Biaxial strain in the (110) plane and the volume per atom of MgTlH3 (cubic perovskite)

At which biaxial strain in the (110) plane does the volume per atom of MgTlH3 (cubic perovskite) come to 12.558 Å³, within a tolerance of 0.020 Å³? This is established through calculations with PET-OMAD-S using UPET 0.3.1. Results can be obtained at 0, +1, +2 and +3 %, and at no other settings.

A first calculation is carried out at +3 % and returns 13.050 Å³. It is known that stretching a crystal usually gives it more volume. As the value at this stage is too high, the search proceeds to +1 %, which gives 12.714 Å³. The last two runs, joined by a straight line, indicate the target at roughly +0.1 %. The closest setting that can be used is 0 %, where the result is 12.557 Å³. This agrees with the target within the tolerance, so no further calculation is required.